**Finding the right strain along [001] under uniaxial stress for the minimum direct gap of BaSrHf2O6 (Pmm2)**

You wanted to know what strain along [001] under uniaxial stress brings the minimum direct gap of BaSrHf2O6 (Pmm2) to 3.468 eV, give or take 0.006 eV. I ran PBEsol calculations in SIESTA 5.4.2 to find out. The crystal structures themselves come from an earlier relaxation with PBE. We can run at 0, +1.2, +2.4 and +3.6 %, but not at anything in between or beyond those.

A first calculation at 0 % came out at 3.555 eV. The first run used a setting at one end of the range, and its result was too high. That leaves only the settings on one side, so I tried +1.2 % next, which gave 3.511 eV. A straight line through the last two runs reaches the target at about +2.4 %. The nearest available setting is +2.4 %, which gave 3.465 eV. That falls within the tolerance, so no further runs were needed.